### Finding the pressure that gives ZnSnO2 (P4mm) a target maximum zone-centre phonon frequency without LO shift

At which pressure does the maximum zone-centre phonon frequency without LO shift of ZnSnO2 (P4mm) reach 530.26 cm⁻¹, within 0.50 cm⁻¹? We answer this with rev-vdW-DF2 calculations in VASP. Our choice is restricted to 0, 2, 4 and 6 GPa, because these are the only settings at which a run can be done.

The starting run at 0 GPa comes out at 520.02 cm⁻¹.

The first run used a setting at one end of the range, and its value came out too low. That leaves only settings on one side, so the next run uses 4 GPa, which gives 527.18 cm⁻¹.

The linear estimate from the two latest results is about 5.7 GPa. The closest setting to that is 6 GPa, which gives 529.97 cm⁻¹.

That is within the tolerance, and the search ends here.